# Finding the biaxial strain in the (100) plane that gives Ca2GeO4 (I4/mmm) the onset of strong absorption we want

This example shows how to search for the biaxial strain in the (100) plane that brings the onset of strong absorption of Ca2GeO4 (I4/mmm) to 4.488 eV, within 0.020 eV. Each run is a PBEsol calculation in VASP. We are limited to a fixed set of settings here, namely -0.75, 0, +0.75 and +1.5 %, so no other values can be chosen.

Starting at 0 %, we obtain 4.734 eV. The value is too high, but with only one run we do not yet know which direction to take. A second run at -0.75 % gives 4.845 eV.

A linear estimate from the last two runs points to about +1.66 %. The nearest setting we can use is +1.5 %, and it gives 4.498 eV. This is within the tolerance, so the search ends here.